Locating a crystal with a specified band gap among crystals that contain magnesium

Among 11 crystals that contain magnesium, we look for one whose band gap lies within 0.070 eV of 0.822 eV. The calculations use FLEUR MaX-R8.1 at the WC level, one candidate at a time. All structures were first relaxed with r2SCAN and then used unchanged in the calculations. Below, the candidates are listed together with their mean atomic mass, which is known beforehand.

```
candidate,structure,mean atomic mass (u)
MgZn2CdO4,Pm,41.4
Mg2TeSe,R-3m,63.8
Mg4Pd,Ccce,40.7
SrMg2Pb,P4/mmm,85.9
MgZnO2,R3m,30.4
MgSnS2,Pmmm,51.8
MgCdTe2,P-3m1,98.0
MgHgTe2,I-42d,120.0
Mg2PBr,P-6m2,39.9
MgTiO3,cubic perovskite,24.0
Mg2PdPt,Heusler,87.5
```

In earlier results for crystals that contain magnesium, crystals whose mean atomic mass is higher mostly have a band gap that is smaller. This trend steers the search.

The first candidate is Mg4Pd, with a calculated band gap of 0.000 eV. The result lies below the target. We therefore move to a lower mean atomic mass and try MgTiO3 (24.0 u), which gives 1.731 eV. From the last two results, a linear estimate places the target at about 32.8 u in mean atomic mass. Among those left, MgZnO2 is nearest, with 30.4 u, and returns 1.631 eV. Since the value is too high, Mg2PBr is tried next because of its higher mean atomic mass of 39.9 u. Its result is 0.782 eV. This is the crystal the search was looking for, so it ends here.